The task: find the pressure at which NbWO5 (I4mm) has a mean nearest-neighbour distance of 1.868 Å, within 0.001 Å. We use r2SCAN in the unnamed plane-wave code for each run. Only a fixed set of settings can be run: 0, 2, 4, 6 and 8 GPa.

Our first setting is 8 GPa. It gives 1.841 Å.

With the value too low, we look to what we know: pressure usually brings the atoms closer together. This points to 6 GPa, which gives 1.847 Å.

A straight line through the last two runs reaches the target at about −1.0 GPa. The nearest available setting is 0 GPa. It gives 1.868 Å.

Good, that is within the tolerance. No more runs are needed.